Locating the share of W replaced by Re that yields a desired lattice parameter c for W3MoO12 (P4mm)

Using VASP with PBE, we search for the share of W replaced by Re that brings the lattice parameter c of W3MoO12 (P4mm) to 7.664 Å within 0.020 Å. Runs can be carried out only at 0, 33.3, 66.7 and 100 %, with no intermediate settings.

We start at 0 % and obtain 8.055 Å.

The first run used a setting at one end of the available range and gave a value above the target, so only settings on one side remain. The next run, at 33.3 %, gives 7.924 Å.

A linear estimate from the last two points places the target near 99 %. We run the closest setting, 100 %, and obtain 7.592 Å.

The runs at 33.3 % and 100 % enclose the target. An intermediate run at 66.7 % returns 7.673 Å.

No further adjustment is required, as this result meets the tolerance.